**Search over strain along [1-100] under uniaxial stress for a target Fermi velocity of SrGa2 (P6/mmm)**

At which strain along [1-100] under uniaxial stress does the Fermi velocity of SrGa2 (P6/mmm) reach 5.41 ×10⁵ m/s, within 0.02 ×10⁵ m/s? Calculations with LAK in VASP 6.6.1 are used to find it. Runs are possible at 0, +1.5, +3 and +4.5 % only.

Run 1, at +1.5 %: 5.55 ×10⁵ m/s. Since one run cannot show the direction, and the value is above the target, the next run is at +3 %. It yields 5.49 ×10⁵ m/s. The last two results, joined by a straight line, reach the target at about +5.0 %. At +4.5 %, the nearest available setting, the result is 5.40 ×10⁵ m/s. This is within the tolerance, and the search ends after three runs.